### Screening of crystals that contain gallium for a target value of effective electron mass

This search concerns 9 crystals that contain gallium, of which one with an effective electron mass within 0.03 mₑ of 0.29 mₑ is to be found. Each candidate is evaluated separately in CP2K with PBE. Prior to these calculations, the structures had been relaxed using PBEsol. The following values of band gap were taken from earlier calculations on the candidates.

| candidate | structure | band gap (eV) |
|---|---|---|
| Y6AlGaN8 | P3m1 | 1.163 |
| Ga3InTl2P6 | P-4m2 | 0.384 |
| YGaInN3 | C2/m | 0.658 |
| AlGaB2O6 | R32 | 4.623 |
| ZnGa4CdO8 | F-43m | 2.064 |
| AlGaB2O6 | R-3 | 4.961 |
| Ga2O3 | Pbcn | 2.418 |
| AlGaInSb3 | Cm | 0.347 |
| AlGa4N5 | I-4 | 2.205 |

Earlier results for crystals that contain gallium show that those with a larger band gap mostly have a larger effective electron mass. This is used to guide the choice of candidates. The search begins with AlGa4N5, giving 0.20 mₑ. As the last result is too low, Ga2O3, with a larger band gap (2.418 eV), was calculated next and gave 0.21 mₑ. To bring the value up, the next pick had a larger band gap. It was AlGaB2O6 (R32), whose band gap was 4.623 eV, and the result was 0.71 mₑ. After three runs, the search was concluded. According to the guiding rule and the values computed so far, a suitable crystal would be expected to have a band gap in the range from 2.418 eV to 4.623 eV. None of the remaining candidates lies in this range. Of the crystals examined, Ga2O3 came closest, with 0.21 mₑ.